The search described below seeks the biaxial strain in the (11-20) plane at which Ir (hcp) has a density of states near the Fermi level of 1.30 states/eV per atom, within 0.01 states/eV per atom, with every run done with OFR2 in VASP. Runs are available at 0, +1.2, +2.4 and +3.6 % and at no other settings, which means the setting in question can only be one of these.

The initial run is made at 0 % and gives 1.18 states/eV per atom.

With the first run placed at an extreme setting and its result too low, the remaining choices all lay on one side of it. The search therefore continued with +2.4 %, and the result there was 1.25 states/eV per atom.

A straight line through the last two runs reaches the target at about +4.1 %, so the nearest available setting, +3.6 %, is taken next and gives 1.30 states/eV per atom.

The result is within the tolerance of the target, which concludes the search.